# Searching among crystals of two elements for a crystal with a set mean nearest-neighbour distance

Among 8 crystals of two elements, I look for one whose mean nearest-neighbour distance is 2.820 Å within 0.040 Å. Each candidate gets its own PBEsol calculation in GPAW 26.7.0. The candidates and their known mean atomic mass are as follows.

```
candidate	structure	mean atomic mass (u)
ScF3	ReO3 type	25.49
Ge3P4	I-43d	48.83
In2Au	CdI2 type	142.20
GeO2	I-42d	34.88
Ge7Pb	P3m1	89.45
Ta8N5	P4/mmm	116.74
NaN3	C2/m	16.25
TaAl2	Cmmm	78.30
```

The choice follows what earlier results show for crystals of two elements, namely that the mean nearest-neighbour distance tends to rise with the mean atomic mass.

I start with ScF3, which gives 2.010 Å. That is too low, so I take a crystal with a higher mean atomic mass next: Ta8N5, whose mean atomic mass is 116.74 u. It gives 2.159 Å. Too low, so I move to a higher mean atomic mass and pick In2Au (142.20 u). The result is 2.814 Å. The result lies within the tolerance, so this crystal is the one sought.